Problem: find the biaxial strain in the (100) plane at which the band gap of Sr2SnO4 (I4/mmm) reaches 2.41 eV within 0.03 eV. The band gap is calculated with PBE in CP2K. Only the settings -2.4, -1.2, 0, +1.2 and +2.4 % can be computed.

Run 1: at 0 %, result 2.25 eV. The value is below the target. To find which way the setting must move, a second run is made at -1.2 %, which gives 2.39 eV. The result lies within the tolerance, so the search ends here.